The question is which of the 14 arsenic-doped crystals that contain sulfur reaches a maximum gap near the Fermi level of 0.481 eV within 0.010 eV. Each candidate gets its own calculation with PBE+D3(BJ) in VASP 6.6.1.

For each candidate, the change in volume per atom is already known from earlier calculations. The values follow.

| candidate | crystal structure | defect | change in volume (%) |
|---|---|---|---|
| HfSn2S6 | C2/m | As-doped, cell of 27 atoms | -1.61 |
| SnSeS | P3m1 | As-doped, cell of 27 atoms | -2.13 |
| NbSeSBr2 | C2/m | As-doped, cell of 30 atoms | 0.42 |
| W4Se7S | P3m1 | As-doped, cell of 36 atoms | -0.31 |
| MoS2 | P6_3/mmc | As-doped, +0.75% biaxial strain in the (0001) plane, cell of 24 atoms | -1.20 |
| ZrHf2Se4S2 | Cm | As-doped, cell of 27 atoms | -1.35 |
| WTeS | P-3m1 | As-doped, −2.25% biaxial strain in the (0001) plane, cell of 24 atoms | -1.52 |
| Hf3Se2S4 | Cm | As-doped, cell of 27 atoms | -0.99 |
| WMoS4 | P-6m2 | As-doped, cell of 24 atoms | -0.22 |
| Bi2Sb2Se3S3 | R3m | As-doped, cell of 30 atoms | -1.22 |
| Sb2S3 | R-3m | As-doped, +1.5% biaxial strain in the (0001) plane, cell of 35 atoms | -0.51 |
| Al2SeS | P3m1 | As-doped, cell of 48 atoms | 0.38 |
| HfSeS | P3m1 | As-doped, cell of 27 atoms | -0.94 |
| W3MoSe4S4 | Cm | As-doped, cell of 24 atoms | -0.99 |

For arsenic-doped crystals that contain sulfur, earlier results link change in volume per atom and maximum gap near the Fermi level. A larger change in volume per atom usually comes with a larger maximum gap near the Fermi level. The next candidate is chosen on this basis. First comes As-doped ZrHf2Se4S2, with a maximum gap near the Fermi level of 0.201 eV. Since this falls short of the target, the search moves to a larger change in volume per atom. As-doped WMoS4 has -0.22 % and gives 0.479 eV. This crystal meets the target of 0.481 eV. The search stops here.